The share of In replaced by Sc is varied until the calculated volume per atom of In2O3 (Pbcn) comes within 0.06 Å³ of 12.50 Å³. All runs use PBE in VASP. Runs are restricted to the settings 0, 25, 50, 75 and 100 %.

Starting at 100 %, the calculation gives 11.57 Å³. The value from the first run was too low, and that run already used an extreme setting. So the search can only go one way. 50 % comes next and gives 12.21 Å³.

A linear estimate from the last two runs places the target near 27 %. The closest available setting is 25 %, which gives 12.54 Å³. This satisfies the tolerance. In total the search comprised three runs.